For Fe3Co2Ni7 (Pmmm), I look for the biaxial strain in the (001) plane at which the density comes to 8.856 g/cm³, within 0.010 g/cm³, using EAM in LAMMPS 22 Jul 2025. Keep in mind that the setup allows -3, -2, -1 and 0 % and nothing else.

Starting at −1 %, I get a value of 8.712 g/cm³.

At this point the result is too low, and stretching a crystal usually lowers its density. That points to −3 %, and the run there gives 8.855 g/cm³.

This meets the target 8.856 g/cm³ within the tolerance, so no further runs are needed.